### Control of density in NiPtRu2Ge4 (Pm) by biaxial strain in the (001) plane

This study identifies, by calculation, the biaxial strain in the (001) plane required for the density of NiPtRu2Ge4 (Pm) to equal 10.166 g/cm³ within 0.010 g/cm³. All runs use PBE as implemented in GPAW 26.7.0. No settings other than -0.8, 0, +0.8 and +1.6 % were included in the calculations.

The search begins at -0.8 %, where the value is 10.325 g/cm³.

The present value is too high. Because stretching a crystal usually lowers its density, the appropriate next setting is +0.8 %, and this yields 10.160 g/cm³. As this matches 10.166 g/cm³ within the tolerance, the procedure is complete after two runs.